## Thickness of a film with (001) faces needed for the target electron affinity of Mg2ZnO3 (Immm)

This report tracks a search for the thickness of a film with (001) faces that brings the electron affinity of Mg2ZnO3 (Immm) to 3.297 eV within 0.020 eV, using LDA in CP2K. All calculations use structures relaxed with PBE. Calculations can be run at 4.5, 9.1, 13.6 and 18.2 Å and at no other settings.

The first run, at 13.6 Å, gives 3.342 eV. Too high. One point gives no direction, so the second run is at 4.5 Å, giving 3.889 eV. Wrong direction. We switch to the other side, 18.2 Å, and get 3.294 eV. The result meets the target of 3.297 eV within tolerance, and the search is complete.